## Searching over the strain along [100] under uniaxial stress for a chosen band gap of GaS (Pnnm)

To find the strain along [100] under uniaxial stress at which the band gap of GaS (Pnnm) comes to 2.166 eV (within 0.006 eV), I ran r2SCAN calculations in the unnamed plane-wave code. Keep in mind that calculations could only be done for -1, 0, +1 and +2 %.

Starting at 0 %, the result is 2.127 eV.

That is too low, and one run doesn't show which way to go, so the second run is at +1 %. It gives 2.085 eV.

The last two results, joined by a straight line, hit the target at roughly -0.9 %. So next is -1 %, giving 2.164 eV.

That matches 2.166 eV within tolerance, so the search is done.